## Screening crystals of 5 elements for a chosen Young's modulus

Which of these 11 crystals of 5 elements has a Young's modulus of 169.9 GPa, within 5.0 GPa? We calculate the Young's modulus one candidate at a time with SevenNet-0 in SevenNet.

Earlier calculations provide the formation energy for every candidate, listed in the following table.

| candidate | structure | formation energy (eV/atom) |
|---|---|---|
| MgCd4HgSe3S3 | Cm | -0.66 |
| Al2Ga3InAs2N4 | Cm | -0.31 |
| AlInCu2Sn2O8 | C2/m | -1.43 |
| ScAlGa4In2O12 | P1 | -2.16 |
| BaSrHfSnO6 | P2/m | -2.83 |
| Al3In3SbAs4P | Cm | -0.33 |
| Li8H6BrClO6 | Pm | -1.64 |
| Mg3Sc2Al3InO12 | Cm | -2.89 |
| ThYNi4B4C2 | Cmmm | -0.54 |
| CoNi2PdSi2Ge2 | Pm | -0.41 |
| Sc2Al3InCd3O12 | Cm | -2.36 |

We can use what is known for crystals of 5 elements. In earlier results, those with a higher formation energy mostly had a lower Young's modulus, so that is how we pick.

For MgCd4HgSe3S3, the first candidate, the Young's modulus is 39.2 GPa. Below the target, so a lower formation energy is next: Mg3Sc2Al3InO12 with -2.89 eV/atom. Result: 169.2 GPa. So this crystal is the one we were looking for.